A scan over the strain along [0001] under uniaxial stress to reach a wanted mean nearest-neighbour distance for Si2GeC (P3m1)

This search asks which strain along [0001] under uniaxial stress gives Si2GeC (P3m1) a mean nearest-neighbour distance of 2.027 Å, within 0.001 Å. The calculations are done with PBEsol in GPAW 26.7.0. Runs can be done at -3.6, -2.4, -1.2 and 0 %, but not at any setting in between or beyond.

A first calculation at 0 % yields 2.036 Å. The value we have is too high, and we know that stretching a crystal usually moves its atoms apart. That points us to −2.4 %. This run gives 2.027 Å. That falls close enough to 2.027 Å, and the search is done.